The question for Bi3SbTe4S2 (Cm) is at which share of Te replaced by Se its lattice parameter a reaches 19.225 Å, within 0.050 Å. We are answering it with optB88-vdW calculations in CP2K 2026.2. Only 0, 25, 50, 75 and 100 % are open to us as settings for the runs.

The first run, at 50 %, gives 20.019 Å. Too high so far. To see which way the value moves, we ran a second point at 75 % and got 19.530 Å. A linear estimate from the last two runs points to about 91 %. The nearest available setting is 100 %, and it gives 19.223 Å. With that inside the tolerance, we can stop. The search used three runs altogether.